The aim is to find the share of In replaced by Al at which In2O3 (C2/m) has a band gap of 4.70 eV (tolerance 0.20 eV). Calculations were run with HSE06@PBE in GPAW. All structures were relaxed with PBE in an earlier step, and were not relaxed again for these calculations. The available settings are limited to 0, 25, 50, 75 and 100 %.

Starting at 0 %, the value obtained is 2.21 eV. An undershoot at the very first run, which used the outermost setting, leaves a single direction open. Moving one step in that direction, to 25 %, gives 2.35 eV. Moving further in the same direction, to 50 %, gives 4.01 eV.

Still short of the target, though heading the right way. Continuing to 75 % gives 4.79 eV. That lies close enough to 4.70 eV, and the search stops after four runs. For exactly 4.70 eV, interpolation between runs gives a setting of about 72.1 %.